### Which pressure gives KScAg4O4 (I-4m2) the wanted lattice parameter c

Runs with SevenNet-l3i5 in SevenNet determine at which pressure the lattice parameter c of KScAg4O4 (I-4m2) equals 10.2328 Å, within 0.0060 Å. Our setup supports runs at 0, 5, 10 and 20 GPa only.

The first run, at 5 GPa, gives 10.2639 Å. The current result is too high, and pressure usually shortens the lattice parameters. The next run therefore uses 10 GPa and yields 10.2354 Å. This value falls within the tolerance, and the search concludes.